Which of 9 crystals that contain tin has a density of 10.04 g/cm³, within 0.10 g/cm³? The density is calculated with PET-OMat-S in UPET, one candidate at a time. Known values of the mean atomic mass for all candidates:

```
candidate          mean atomic mass (u)
SnPb2Se3 (I4/mmm)                128.34
Mg3Sn (P6_3/mmc)                  47.91
VSnS4 (Cmmm)                      49.65
Sr2ZrSnO6 (P4/m)                  48.12
Sn4Se7S (R3m)                     88.31
GeSn5N8 (F-43m)                   55.59
Rb2SnI6 (Fm-3m)                  116.78
Ru3Sn2 (R-3m)                    108.13
Si5Ge2Sn (Amm2)                   50.55
```

For crystals that contain tin, earlier results link a higher mean atomic mass to a higher density in most cases. The choice of the next candidate follows this trend. First comes GeSn5N8. Its density is 7.07 g/cm³. The result is too low. A crystal with a higher mean atomic mass follows, Ru3Sn2 at 108.13 u, and gives 10.00 g/cm³. This is the crystal that was looked for, and the search stops here.